**Search among crystals of three elements for a target shear modulus**

Among 8 crystals of three elements, a crystal with a shear modulus of 55.20 GPa, within 4.00 GPa, is sought. Calculations with PET-OMat-S in UPET are carried out for one candidate after another. Values of the mean nearest-neighbour distance from earlier calculations are given below for all candidates.

```
candidate          mean nearest-neighbour distance (Å)
NiAg2Sn (Pm)                                    2.7165
Co4SiGe3 (R3)                                   2.3500
TaCo4Mo (F-43m)                                 2.4885
W2SiGe (Pmmm)                                   2.5871
Cr3Ga2Mo3 (R32)                                 2.4544
Ga3InN4 (P4/mmm)                                2.1015
Mg6Te5Se (C2/m)                                 2.8811
Li2AlAg (Heusler)                               2.7167
```

A trend known from earlier results for crystals of three elements was used: a larger mean nearest-neighbour distance mostly goes with a lower shear modulus.

The calculation for the first candidate, TaCo4Mo, yields 116.94 GPa. The last value lies above the target. Moving to a larger mean nearest-neighbour distance, Li2AlAg (2.7167 Å) is calculated, and 15.53 GPa is obtained. A straight line through the last two results puts the target at a mean nearest-neighbour distance of about 2.6274 Å. Of the remaining candidates, W2SiGe comes closest (2.5871 Å), and it gives 57.77 GPa. The target 55.20 GPa is thereby met, so this crystal was taken as the one looked for.